Among 14 films that contain barium, the aim is to find one whose surface energy equals 0.39 J/m² to within 0.04 J/m². Candidates are calculated one after another with PET-MAD-S 1.6+D3(BJ) in UPET 0.3.1.

Earlier calculations provide the mean nearest-neighbour distance for all candidates. These values are collected below.

| candidate | crystal structure | film | mean nearest-neighbour distance (Å) |
|---|---|---|---|
| BaTiS4(001) | C2/c | 11.1 Å | 2.31 |
| BaZnPF(100) | P4/nmm | 4.2 Å | 2.43 |
| Ba2S3(110) | I4_1md | 8.6 Å | 2.66 |
| BaAl2Te4(100) | I422 | 8.5 Å | 2.75 |
| BaSrSi4(110) | C222_1 | 20.0 Å | 2.66 |
| Ba2MgSO6(110) | Fm-3m | 8.2 Å | 1.93 |
| BaCaF4(11-20) | R-3m | 8.3 Å | 2.35 |
| BaO2(110) | I4/mmm | 16.0 Å | 1.87 |
| BaMgC2O6(11-20) | R-3m | 5.1 Å | 1.49 |
| BaSrBi(100) | Imm2 | 5.1 Å | 3.42 |
| BaGa2As2(010) | P2_1/c | 5.1 Å | 2.57 |
| BaSrCl2F2(110) | Imma | 8.6 Å | 2.63 |
| Ba2LaNbO6(010) | C2/m | 9.2 Å | 2.15 |
| Ba2CaMoO6(110) | Fm-3m | 12.0 Å | 2.12 |

Within films that contain barium, earlier results link a larger mean nearest-neighbour distance to a smaller value of surface energy in most cases. The candidates are chosen accordingly.

1. Starting with BaGa2As2(010), the surface energy is found to be 0.82 J/m².
2. This result is too high, so the next candidate has a larger mean nearest-neighbour distance: BaSrBi(100), with 3.42 Å. It gives 0.41 J/m².

With this result the search for a crystal matching 0.39 J/m² is complete.